The volume per atom of MgO (P6_3/mmc) as a function of pressure

At what pressure is the volume per atom of MgO (P6_3/mmc) equal to 10.587 Å³, within 0.050 Å³? We settle this with LDA calculations in SIESTA 5.4.2. In this set of calculations, runs are possible at 0, 4, 8, 12 and 16 GPa and nowhere in between.

At 8 GPa, the first result is 10.317 Å³. We are too low at the moment. Recall that pressure lowers the volume per atom. Following that, we try 0 GPa next, which gives 10.877 Å³. From a linear estimate, the target should lie near 4.1 GPa. The closest setting available is 4 GPa, giving 10.577 Å³. This lands close enough to 10.587 Å³, and we stop.